Among 8 crystals of space group P-43m that contain antimony, one was sought whose band gap came to 1.236 eV, to within 0.050 eV. The candidates were calculated one by one with LAK, using VASP. All structures used here had first been relaxed with r2SCAN.

The mean atomic mass of each candidate was already known and is listed in the following table.

| candidate | mean atomic mass (u) |
|---|---|
| Nb2Cd3Sb4 | 112 |
| In4Bi3Sb | 151 |
| Y4Sb2S3 | 77 |
| In4BiSb3 | 129 |
| Zr3TiCo4Sb4 | 87 |
| ZrTi3Co4Sb4 | 80 |
| Y4Sb2Te3 | 109 |
| Y4Sb2Se3 | 93 |

Previous results had indicated that, among crystals of space group P-43m that contain antimony, a higher mean atomic mass usually meant a smaller band gap, and candidates were chosen with this in view.

The search began with Nb2Cd3Sb4, which gave 0.000 eV. As the value was below the target, ZrTi3Co4Sb4 was calculated next, having a lower mean atomic mass, 80 u. It gave 1.238 eV. It was thus the crystal that had been looked for, with a result matching the target of 1.236 eV.